### Finding a chosen minimum direct gap among crystals of space group P6_3/mmc

Using GPAW 26.7.0 with LDA, candidates among 10 crystals of space group P6_3/mmc are calculated one by one until one has a minimum direct gap of 4.66 eV, within 0.20 eV. Before these calculations, all structures had been relaxed using r2SCAN+D3(BJ).

For each candidate the table gives the mean atomic mass, which is known beforehand.

```
candidate  mean atomic mass (u)
MoSe2                      84.6
MoS2                       53.4
PF5                        21.0
BiF5                       50.7
AsF5                       28.3
WS2                        82.7
WSe2                      113.9
SbF5                       36.1
InS                        73.4
GaTe                       98.7
```

Among crystals of space group P6_3/mmc, a higher mean atomic mass mostly goes with a smaller minimum direct gap, according to earlier results. The choice follows this. For WS2, taken first, the minimum direct gap is 1.75 eV. The result lies below the target. The next candidate therefore has a lower mean atomic mass: SbF5, at 36.1 u, which gives 4.04 eV. Linear estimate: target at a mean atomic mass near 23.5 u. Of the remaining candidates, PF5 at 21.0 u comes closest. Result: 7.33 eV. On a linear estimate, the required mean atomic mass is about 33.3 u. The nearest remaining crystal, AsF5 with 28.3 u, gives 4.76 eV. This crystal fits the target, and the search ends after four runs.